## Setting the lattice parameter a of NaZnCO3F (P-6m2) by pressure

Sought here is the pressure at which NaZnCO3F (P-6m2) attains a lattice parameter a of 4.8391 Å, within 0.0050 Å, as calculated with r2SCAN in VASP. Calculations can only be run at 0, 2, 4 and 6 GPa.

A first run at 0 GPa results in 4.8744 Å. So far the value is too high. Since pressure usually shortens the lattice parameters, the next setting lies on the side that corrects this, and 4 GPa gives 4.8055 Å.

A straight line through the last two runs reaches the target at about 2.0 GPa. The nearest available setting is 2 GPa, which gives 4.8381 Å. With this, the search is complete after three runs.